This run series determines the strain along [100] under uniaxial stress at which the density of VW2Si6 (Immm) reaches 8.234 g/cm³, within 0.004 g/cm³. Each run is a PBEsol calculation in GPAW. The available settings are limited to -0.8, 0, +0.8 and +1.6 %.

Run one uses +1.6 %. It yields 8.177 g/cm³.

The value so far is too low. Since stretching a crystal usually lowers its density, the next setting is taken from the side this points to. That setting is 0 %. It gives 8.236 g/cm³.

This value lies within the tolerance. The search is complete after two runs.

Interpolation gives about +0.054 % as the setting for exactly 8.234 g/cm³.